**Choice of the pressure for a wanted energy of the first bright exciton in CF4 (C2/c)**

The energy of the first bright exciton of CF4 (C2/c) is to be brought to 9.944 eV, within 0.020 eV. The required pressure is found by runs with HSE06+BSE, done in VASP. The crystal structures were relaxed beforehand with HSE06+D3. This is a different method. No settings other than 0, 1, 2 and 3 GPa can be used for the runs.

First, 1 GPa is tried. It gives 9.764 eV. Too low a value is obtained. One run does not show the direction. A second run is therefore made at 0 GPa, with 9.575 eV. From a linear estimate, the target is expected near 2.0 GPa. So 2 GPa is used, as the closest setting. The result is 9.934 eV. The tolerance is met, so no further runs are needed.

The runs are collected in the table below. They are given in the order in which they were carried out.

| pressure (GPa) | first bright exciton (eV) |
|---|---|
| 1 | 9.764 |
| 0 | 9.575 |
| 2 | 9.934 |